### Target bulk modulus among crystals that contain chlorine

The search covers 10 crystals that contain chlorine and looks for a bulk modulus of 14.56 GPa within 2.00 GPa. Each candidate is calculated in turn with SevenNet-0 in SevenNet. Earlier calculations give the mean nearest-neighbour distance of each candidate:

| candidate | mean nearest-neighbour distance (Å) |
|---|---|
| CsGaCl3 (Fm-3m) | 2.74 |
| RbCl (rock salt) | 3.36 |
| Sr2TiN2Cl2 (I4/mmm) | 2.42 |
| NaCl (rock salt) | 2.84 |
| NaLi3H8Cl4O4 (C2/m) | 1.46 |
| KCl (rock salt) | 3.19 |
| LiCl (rock salt) | 2.57 |
| CaMgAsCl (Pmm2) | 2.63 |
| Sc3C2Cl (P-3m1) | 2.34 |
| HfNbCl6 (Fm-3m) | 2.45 |

In earlier results on crystals that contain chlorine, mean nearest-neighbour distances and bulk moduli mostly move in opposite directions, a larger mean nearest-neighbour distance going with a lower bulk modulus. The search relies on this. CaMgAsCl comes first and gives 38.16 GPa. Next, with a larger mean nearest-neighbour distance: KCl (3.19 Å), giving 13.25 GPa. This crystal is the match, found after two runs.